Target volume per atom for NbRu3O8 (Cmmm) and the pressure that gets there

Aim: find the pressure at which NbRu3O8 (Cmmm) has a volume per atom of 10.477 Å³, within 0.010 Å³. The runs use PBEsol in SIESTA 5.4.2. Runs can only be done at 0, 2, 4 and 6 GPa. Nothing in between is available.

Starting at 0 GPa, the result is 10.693 Å³. Because pressure lowers the volume per atom, and the current value is too high, 4 GPa is the setting to try next. It gives 10.544 Å³.

Drawing a straight line through the last two points puts the target near 5.8 GPa. We run the nearest available setting, 6 GPa, and get 10.472 Å³. That is within the tolerance of the target, so the search stops here after three runs.

Full list of runs, earliest at the top:

| pressure (GPa) | volume per atom (Å³) |
|---|---|
| 0 | 10.693 |
| 4 | 10.544 |
| 6 | 10.472 |